**Finding a crystal with the wanted band gap among films with (010) faces**

The question was which of 13 films with (010) faces had a band gap of 1.57 eV, within 0.10 eV. I calculated the band gap for one candidate at a time with PBEsol in Quantum ESPRESSO.

Values of mean nearest-neighbour distance for all candidates were available from earlier calculations, as follows:

```
candidate        crystal structure   film  mean nearest-neighbour distance (Å)
SrScSi2Sn2(010)               Amm2  8.5 Å                               2.8313
Si2GeN4(010)                P2_1/m  6.0 Å                               1.6914
LaCO(010)                     C2/m  4.0 Å                               1.8988
ScAlInN3(010)                 Imm2  8.9 Å                               2.1214
PdPtSiGe(010)               Pmc2_1  6.1 Å                               2.4216
ZrHfO4(010)                     Pc  5.2 Å                               1.9965
NbVO4(010)                    Pmma  3.9 Å                               1.8324
Sc3AlInN5(010)                Imm2  6.7 Å                               2.1551
YScO3(010)                  P2_1/m  5.6 Å                               2.0546
B4PN3(010)                      Cm  5.4 Å                               1.4848
Hg5Te4Se(010)                   Cm  9.1 Å                               2.7064
Ta2AsP(010)                   Imm2  6.8 Å                               2.5026
PdPtGe2(010)                Pmc2_1  6.2 Å                               2.4469
```

Among films with (010) faces, earlier results showed mean nearest-neighbour distance and band gap mostly moving in opposite directions: a larger mean nearest-neighbour distance usually meant a smaller band gap. This guided the choice.

I started with LaCO(010), which gave 3.49 eV.

That was too high, so I took a crystal with a larger mean nearest-neighbour distance next: PdPtSiGe(010), with a mean nearest-neighbour distance of 2.4216 Å. It gave 0.00 eV.

Joining the last two results with a straight line gave about 2.1864 Å for the mean nearest-neighbour distance needed. I picked Sc3AlInN5(010) (2.1551 Å), the nearest one left, and got 0.88 eV.

The last two points, on a straight line, pointed to a mean nearest-neighbour distance of about 1.9461 Å. Among the remaining crystals, ZrHfO4(010) with 1.9965 Å was closest. It gave 3.96 eV.

From a linear estimate based on the last two results, the target corresponded to a mean nearest-neighbour distance of roughly 2.1196 Å. The closest remaining candidate was ScAlInN3(010), at 2.1214 Å, which gave 1.62 eV.

That matched the target of 1.57 eV within the tolerance, which made this crystal the answer.